The task is to find the biaxial strain in the (001) plane at which NbMoN2 (Pmm2) has a mean nearest-neighbour distance of 2.1670 Å. A deviation of 0.0020 Å is allowed. Each run uses PBEsol in GPAW. Settings in between cannot be run. The allowed settings are -3.6, -2.4, -1.2 and 0 %.

We start at -2.4 %. The result is 2.1512 Å. So far the result is too low. Since stretching a crystal usually moves its atoms apart, we move to 0 %. The result is 2.1849 Å. Draw a straight line through the last two results. It meets the target near -1.3 %. The closest setting we can use is -1.2 %, which gives 2.1675 Å. The tolerance is met. The search took three runs in total.

Here are all of these runs in one table. The first row is the earliest run.

| strain (%) | mean nearest-neighbour distance (Å) |
|---|---|
| -2.4 | 2.1512 |
| 0 | 2.1849 |
| -1.2 | 2.1675 |